The task here is to find the strain along [1-100] under uniaxial stress at which the volume per atom of GaIn3Te2Se2 (P3m1) comes to 31.241 Å³, within 0.030 Å³. We answer it by calculation with r2SCAN+D3(BJ) in VASP. Calculations are available only at the following settings: -2, -1, 0, +1 and +2 %.

We begin at 0 % and obtain 31.393 Å³. It helps here to recall that stretching a crystal usually gives it more volume. The value obtained so far is too high, so the next run uses -2 %, on the side this indicates, and yields 31.087 Å³.

A straight line through the last two points meets the target at about -1.0 %. The nearest available setting, -1 %, yields 31.245 Å³. This is close enough to the target, and no further run is needed.

All runs discussed so far are collected in the following table, in the order in which they were carried out.

```
strain (%),volume per atom (Å³)
0,31.393
-2,31.087
-1,31.245
```